Using r2SCAN in VASP, we look for the biaxial strain in the (100) plane at which the minimum direct gap of MgSiO3 (C2/m) equals 6.2 eV to within 0.1 eV. Each crystal structure was first relaxed with LDA, and the calculations started from these geometries. Keep in mind that calculations are available only at -3, -1.5, 0, +1.5 and +3 %, so the answer has to be one of these settings.

At 0 %, the first calculation yields 5.9 eV. The value is below the target. With only one point we cannot yet tell the direction, so we try +3 %, which gives 5.4 eV.

Drawing a straight line through the last two results, we expect the target at about -1.8 %. The nearest setting we can use is -1.5 %, and it gives 6.0 eV. Fitting a straight line to the last two results suggests -3.0 %. Rounding to the nearest available setting, we run -3 % and get 6.2 eV. This meets the target of 6.2 eV within the tolerance, so no further runs are needed.

To close, the table shows all runs in the order in which they were made.

| strain (%) | minimum direct gap (eV) |
|---|---|
| 0 | 5.9 |
| 3 | 5.4 |
| -1.5 | 6.0 |
| -3 | 6.2 |